This page records a search for the biaxial strain in the (001) plane that brings the mean nearest-neighbour distance of WMoO5 (Amm2) to 1.9070 Å (tolerance 0.0010 Å), using PBEsol as implemented in VASP. Calculations are available only at 0, +1.2, +2.4 and +3.6 %.

A first calculation at +2.4 % gives a value of 1.9173 Å. The result up to this point is too high. Given that stretching a crystal usually moves its atoms apart, the setting 0 % is taken next, and it gives 1.8972 Å. The last two runs, joined by a straight line, point to approximately +1.2 %. At +1.2 %, the closest available setting, the value is 1.9070 Å. This agrees with the target of 1.9070 Å within the tolerance, and the search ends after three runs.